Finding the share of Pb replaced by Zn that sets the lattice parameter a of PbSe (rock salt)

Goal: find the share of Pb replaced by Zn that gives PbSe (rock salt) a lattice parameter a of 6.07 Å, to within 0.04 Å. Each run is a PBEsol calculation in VASP. The search is limited to 0, 25, 50, 75 and 100 %. Runs at other settings are not possible.

Starting at 25 % yields 5.95 Å. The result is below the target. A single run cannot tell the direction, so the next one is at 0 %. It gives 6.10 Å. This lies within the tolerance of the target. The search took two runs.